This search looked for a crystal among 15 films that contain strontium whose surface energy came to 0.5 J/m² within 0.1 J/m², calculating each candidate in turn with PBE in the unnamed code. Earlier calculations had already given the mean nearest-neighbour distance of every candidate. These values were as follows.

| candidate | crystal structure | film | mean nearest-neighbour distance (Å) |
|---|---|---|---|
| BaSrCuO3(100) | Pmmn | 7.4 Å | 2.1096 |
| Sr2HfSnO6(100) | I4/m | 5.8 Å | 2.0992 |
| Sr2ZrSnO6(100) | P4/mbm | 8.7 Å | 2.1277 |
| SrF2(110) | fluorite | 10.4 Å | 2.4739 |
| SrCu2O3(100) | Pmmn | 6.0 Å | 2.0198 |
| BaSrO2(11-20) | R-3m | 3.8 Å | 2.3396 |
| SrLiSbS3(001) | P2_1/c | 12.1 Å | 2.5353 |
| SrZrGa2Ag2(100) | Imm2 | 4.3 Å | 2.7986 |
| Sr2SnBiP2(110) | P4mm | 6.3 Å | 2.6930 |
| SrCaTi2O6(100) | I-42m | 8.2 Å | 1.9965 |
| Sr2HfRuO6(100) | I4/m | 11.4 Å | 2.0870 |
| SrTiO3(100) | I4/mcm | 8.3 Å | 2.0099 |
| SrPbCl4(11-20) | R-3m | 5.0 Å | 2.7955 |
| SrMgO2(001) | Pnma | 5.7 Å | 2.0256 |
| Sr4As2O(100) | I4/mmm | 12.2 Å | 2.7422 |

Since earlier results for films that contain strontium had mostly paired a larger mean nearest-neighbour distance with a lower surface energy, this relation was used to pick the next candidate.

The first candidate, SrCaTi2O6(100), gave a surface energy of 0.9 J/m². The value lay above the target. SrF2(110), with a larger mean nearest-neighbour distance of 2.4739 Å, was calculated next and gave 0.5 J/m². This was the crystal that had been looked for, and the search ended.